A crystal with a chosen band gap from among crystals of three elements

We seek, among 16 crystals of three elements, a crystal with a band gap of 1.3 eV to within 0.2 eV. Each candidate is calculated in turn with WC, using ABINIT. All structures had first been relaxed with PBEsol, and the present calculations were carried out on these relaxed structures. The candidates are listed below together with their mean atomic mass, which is known already.

```
candidate          mean atomic mass (u)
ScInN2 (C2/m)                        47
Nb2CN (P-3m1)                        53
MgSiN2 (I-42d)                       20
Rb2Sn2O3 (R-3m)                      65
BaSrO2 (P-6m2)                       64
HfTi2O6 (C2)                         41
TaCu3Te4 (P-43m)                    110
YScO3 (P3m1)                         36
AlInO3 (P6_3/mmc)                    38
SiP2O7 (P6_3/m)                      20
Pt2MoSi3 (Pmc2_1)                    95
MgAl2C2 (P-3m1)                      20
Li4TiO4 (Cmcm)                       16
TiAl2Cu (P-6m2)                      41
HfNbC2 (P4/mmm)                      74
SrPb2F6 (P-3m1)                      68
```

Earlier results for crystals of three elements show that those with a higher mean atomic mass mostly have a smaller band gap. This guides the choice among the candidates. The search starts with MgSiN2, and the result is 3.4 eV. This is too high, so a crystal with a higher mean atomic mass comes next: ScInN2, whose mean atomic mass is 47 u. It gives 1.4 eV. This is the crystal that was sought, and the search ends here.